### Search over biaxial strain in the (110) plane for a target minimum direct gap in SrTiO3 (cubic perovskite)

The aim is to determine the biaxial strain in the (110) plane for which SrTiO3 (cubic perovskite) attains a minimum direct gap of 2.092 eV, within a tolerance of 0.010 eV. The calculations are carried out in VASP 6.6.1 with PBEsol. Calculations are available only at the following settings: 0, +0.8, +1.6 and +2.4 %.

A first calculation at 0 % returns 2.167 eV.

At the extreme setting used first, the value was too high. This leaves only the settings on one side to be tried. The run at +0.8 % gives 2.092 eV.

This lies within the tolerance around the target of 2.092 eV, and the search ends after two runs.